This search determines the pressure that brings the density of states near the Fermi level of ZrTi5 (P-6m2) to 0.999 states/eV per atom, within 0.008 states/eV per atom. Calculations use WC and are performed in SIESTA 5.4.2. Runs are available only at the following settings: 0, 5, 10 and 20 GPa.

At 20 GPa, the calculated value is 0.911 states/eV per atom. First run: boundary setting, value too low. Consequently only one direction is open. The next run, with 10 GPa, returns 0.948 states/eV per atom. From a linear estimate the target lies at about -3.8 GPa. At 0 GPa, the nearest available setting, the value is 1.016 states/eV per atom. The target lies between the results at 0 GPa and 10 GPa. The next run is at 5 GPa, which lies between them, and gives 0.977 states/eV per atom. No available setting meets the tolerance. The target of 0.999 states/eV per atom falls between the results for 0 GPa and 5 GPa, which are adjacent settings. Closest result: 1.016 states/eV per atom, with 0 GPa. A straight line between the two results gives the target at approximately 2.2 GPa.